An effective electron mass of 0.37 mₑ, within 0.03 mₑ, is looked for among 11 crystals of space group Imm2. Candidates are calculated singly with PBE in VASP 6.6.1. The calculations were done on structures that had previously been relaxed with PBEsol. From earlier calculations, the following values of minimum direct gap are available for the candidates:

| candidate | minimum direct gap (eV) |
|---|---|
| Ga2B3P5 | 0.7 |
| Al2Ga3Sb3P2 | 0.4 |
| AlIn2SbP2 | 0.4 |
| ZnCdHgTe3 | 0.3 |
| LaYAl2O6 | 4.2 |
| Si4GeSn | 0.3 |
| Si2GeSnO8 | 2.6 |
| LaAl2BiO6 | 3.4 |
| YSc2In2N5 | 1.3 |
| CsRbO2 | 1.9 |
| Si2Ge3SnN8 | 2.2 |

The candidates were chosen with the help of a trend seen in earlier results for crystals of space group Imm2: where the minimum direct gap is larger, the effective electron mass is mostly larger as well.

For ZnCdHgTe3, the first candidate, an effective electron mass of 0.03 mₑ is calculated. Too low a value is found, so the search moves to a larger minimum direct gap. For CsRbO2, with 1.9 eV, 0.60 mₑ is obtained. Fitting a straight line to the last two results gives a minimum direct gap of about 1.3 eV. So YSc2In2N5 is next, at 1.3 eV. Its result is 0.85 mₑ. The result for YSc2In2N5 moved away from the target, against the rule of thumb, so the minimum direct gap is not all that counts. The search is continued. With the result above the target, Al2Ga3Sb3P2 is calculated next, as its minimum direct gap of 0.4 eV is smaller. This yields 0.08 mₑ. Following a straight line through the last two results, a minimum direct gap of about 0.7 eV should fit. Ga2B3P5, with 0.7 eV, is the nearest remaining and gives 0.36 mₑ. This crystal is therefore the one that was sought, and the search ends after five runs.